The aim here is to find the strain along [0001] under uniaxial stress at which the mean nearest-neighbour distance of CdSe (wurtzite) reaches 2.675 Å, within 0.001 Å. Calculations with optB88-vdW in SIESTA provide the answer. Because runs can only be performed at -3, -1.5, 0, +1.5 and +3 %, the question comes down to choosing among these settings.

Starting at -3 %, the calculation returns 2.668 Å. It is known that stretching a crystal usually moves its atoms apart. Since the value found so far is too low, the search shifts accordingly to -1.5 %, where the result is 2.675 Å. The result sits close enough to the target to count as a hit, and the search finishes after two runs.